Target: a density of 9.91 g/cm³ within 0.30 g/cm³, among 11 crystals that contain tungsten. Each candidate is calculated in turn with MACE-MPA-0 in MACE.

Already known for all candidates is the mean atomic mass:

| candidate | structure | mean atomic mass (u) |
|---|---|---|
| ZrWSn2S8 | C2/m | 64.1 |
| NbW2Si5Ge | Cm | 74.8 |
| TaWSi2 | P4/mmm | 105.2 |
| Hf3WO8 | P-4m2 | 70.6 |
| In2W2BC | Amm2 | 103.4 |
| CuW3 | Fm-3m | 153.8 |
| Co3Ni3PtW | P-4m2 | 91.5 |
| WMo4 | Fmmm | 113.5 |
| TiW2 | cubic Laves | 138.5 |
| WN | rock salt | 98.9 |
| Cu2W | P6/mmm | 103.6 |

The choice is guided by earlier results for crystals that contain tungsten: where the mean atomic mass is higher, the density is mostly higher as well. For Cu2W, the first candidate, the density is 13.17 g/cm³. Since the value is too high, the search moves to a lower mean atomic mass: Hf3WO8 (70.6 u), giving 10.59 g/cm³. To bring the value down, ZrWSn2S8 with a lower mean atomic mass (64.1 u) is calculated next: 4.57 g/cm³. Mean atomic mass of the wanted crystal, as inferred from the results and the search rule: between 64.1 u and 70.6 u. No untried candidate lies in this range, so the search stops here. The closest value, 10.59 g/cm³, belongs to Hf3WO8.